At which biaxial strain in its plane does the minimum optical phonon frequency of W2Se3S (single layer) come to 100.2 cm⁻¹, within 0.5 cm⁻¹? Calculations with PBE, carried out in the unnamed plane-wave code, are used to answer this. Runs are possible at -2, -1, 0, +1 and +2 %, and at no intermediate or other setting.

Starting at -2 %, the calculation gives 102.7 cm⁻¹. The first run, at the extreme setting, gave a value that was too high, which leaves only one direction open. The run at 0 % comes next and yields 97.6 cm⁻¹. Drawing a straight line through the last two points puts the target near -1.0 %. The next run is therefore made at -1 %, the nearest available setting, and gives 100.0 cm⁻¹. This is within the tolerance, and the search ends here.